### HfAl2PbO6 (P4/mmm): finding the pressure that gives the wanted lattice parameter c

The task is to find the pressure that brings the lattice parameter c of HfAl2PbO6 (P4/mmm) to 7.3938 Å, within 0.0040 Å. Calculations with PBEsol in Quantum ESPRESSO 7.5 answer it. At present the workflow accepts just the settings 0, 2, 4 and 6 GPa.

We begin with a run at 0 GPa, which gives 7.4423 Å.

The current value is too high, and pressure usually shortens the lattice parameters. The next run therefore uses 4 GPa and returns 7.3915 Å.

This falls within the tolerance, which completes the search in two runs.

By interpolation, the setting for exactly 7.3938 Å is about 3.82 GPa.